For BiSb3Te4Se2 (Pm), a volume per atom of 31.474 Å³ is wanted, within 0.100 Å³. The share of Sb replaced by Sc that gives it is found from PBE calculations in CP2K. Only the settings 0, 33.3, 66.7 and 100 % are available for runs.

First, 66.7 % is tried. It gives 32.485 Å³. This is too high. From one run, the direction is not known. So a second run is made at 33.3 %. It gives 33.294 Å³. The wrong way was taken. The search turns back, to 100 %. There, 31.498 Å³ is found. With this, the tolerance is met after three runs. No further runs are made.

All runs described above are listed below in the order in which they were made.

<table>
<tr><th>share replaced (%)</th><th>volume per atom (Å³)</th></tr>
<tr><td>66.7</td><td>32.485</td></tr>
<tr><td>33.3</td><td>33.294</td></tr>
<tr><td>100</td><td>31.498</td></tr>
</table>